The aim is to find the strain along [11-20] under uniaxial stress at which the mean nearest-neighbour distance of Ti4ZnPbC2 (P-6m2) reaches 2.3259 Å, to within 0.0010 Å. This is answered with MACE-MPA-0 calculations in MACE. Only the settings -3, -2, -1 and 0 % are available for these runs.

The first run, at -3 %, gives 2.3178 Å. The value so far is too low. Since stretching a crystal usually moves its atoms apart, the next setting lies on the side this indicates, and -1 % gives 2.3283 Å. With the results at -3 % and -1 % on either side of the target, -2 % is chosen as a point in between, giving 2.3229 Å. Linear interpolation between the results for -2 % and -1 % reaches the target of 2.3259 Å at about -1.4 %, which is not an available setting. Neither neighbour lies within tolerance, and the nearer result is that of -1 %, at 2.3283 Å.